Looking for the strain along [0001] under uniaxial stress that gives MnCoS2 (R-3m) a uniaxial stress of -2.06 GPa (within 0.20 GPa). Using PBEsol in VASP 6.6.1. The available settings are -2, -1, +1 and +2 %. Nothing in between can be run.

Run 1, at +1 %, gives 1.05 GPa.

Value too high at this point. More stretching needs more tensile stress, so we try -1 % next. The run gives -1.03 GPa.

From a straight line through the last two results: about -2.0 %. Nearest setting, -2 %, gives -2.08 GPa.

This meets the target of -2.06 GPa. Done after three runs.

The runs above, listed in order:

```
strain (%)  uniaxial stress (GPa)
1                            1.05
-1                          -1.03
-2                          -2.08
```